Finding the strain along [100] under uniaxial stress that gives GaAlP2 (P-4m2) a chosen volume per atom

We look for the strain along [100] under uniaxial stress that brings the volume per atom of GaAlP2 (P-4m2) to 21.83 Å³, allowing a tolerance of 0.01 Å³. The calculations use GFN1-xTB in tblite 0.8.0. Since calculations could be done at -0.8, 0, +0.8 and +1.6 % only, the question must be answered among these values.

The search opens with a run at 0 %, which gives 21.91 Å³. The value so far is too high. Since stretching a crystal usually gives it more volume, the next setting to try is -0.8 %, which gives 21.83 Å³. This is within the tolerance, so the search ends here.